Target: a volume per atom of 10.06 Å³ for MoN (WC type), within 0.02 Å³. The biaxial strain in the (10-10) plane is varied in PBE runs with VASP. Runs are possible only at -3, -2, -1 and 0 %.

A first run at 0 % yields 10.20 Å³. Because stretching a crystal usually gives it more volume, a value that is too high points to -1 % as the next setting. It gives 10.06 Å³. With this result inside the tolerance, the search is complete.